At which pressure does the lattice parameter a of ZnGa2Ni (P-3m1) come to 3.86 Å, within 0.01 Å? Calculations with PET-MAD-S 1.6 in UPET answer this. Results are available for 0, 2, 4 and 6 GPa, and nowhere in between.

The search opens with a run at 0 GPa, which gives 4.00 Å. So far the result is too high, and pressure usually shortens the lattice parameters. This points to 2 GPa as the next setting. It gives 3.92 Å. A straight line through the last two runs reaches the target at about 3.5 GPa. The nearest available setting is 4 GPa, which gives 3.86 Å. Since this lies within the tolerance of the target, no further runs are needed.